At which share of Ge replaced by Si does the band gap of Ge2N2O (Cmc2_1) come to 4.9 eV, within 0.1 eV? The question is addressed by calculations with HSE03, carried out in VASP. Before these calculations, all structures had been relaxed using PBE. Because the runs were restricted to 0, 25, 50, 75 and 100 %, intermediate settings are not considered here.

For the first run, at 0 %, the value obtained is 3.8 eV.

Because the opening run at the extreme end of the range already produced a value below the target, the search could move in one direction only. At 25 % the result was 4.4 eV.

From a straight line through the latest two points, the target is expected at about 46 %. The next run therefore uses 50 %, the closest available setting, and yields 5.0 eV.

That value is acceptable, and the search is complete.

In order of execution, the runs are summarized in the table below.

\begin{tabular}{lr}
\hline
share replaced (\%) & band gap (eV) \\
\hline
0 & 3.8 \\
25 & 4.4 \\
50 & 5.0 \\
\hline
\end{tabular}